Finding the biaxial strain in the (0001) plane that gives Co (hcp) a chosen volume per atom

The goal is a volume per atom of 10.50 Å³ for Co (hcp), with a tolerance of 0.04 Å³. We vary the biaxial strain in the (0001) plane and calculate each case with SevenNet-l3i5 in SevenNet 0.13.0. Runs can only be made at -4.5, -3, -1.5 and 0 %.

The first run, at -4.5 %, gives 9.98 Å³. Here the result is too low. Since stretching a crystal usually gives it more volume, we can tell where to look rather than guess. The next run uses -3 %, and it yields 10.21 Å³. A straight line through the last two runs reaches the target at about -1.1 %. The nearest available setting is -1.5 %, which gives 10.51 Å³. We are now within the tolerance, and the search is complete.

All runs mentioned above are shown in the table below. Their order follows the order of the work.

| strain (%) | volume per atom (Å³) |
|---|---|
| -4.5 | 9.98 |
| -3 | 10.21 |
| -1.5 | 10.51 |